## Finding the share of Al replaced by Ga that gives Al2InN3 (Cmc2_1) its wanted effective hole mass

This search targets an effective hole mass of 0.574 mₑ, within 0.010 mₑ, for Al2InN3 (Cmc2_1). The variable is the share of Al replaced by Ga, and PBE calculations in VASP supply each value. The structures we use had previously been relaxed with a different method, PBEsol. Runs are available at 0, 25, 50, 75 and 100 % and at no other settings.

A first run at 50 % returns 0.467 mₑ. The first value is too low, but the way up is not yet clear. A run at 25 % gives 0.543 mₑ.

We continue in the same direction to 0 %, since the last step did not go far enough. It gives 0.574 mₑ. The value now falls within the tolerance, which ends the search after three runs.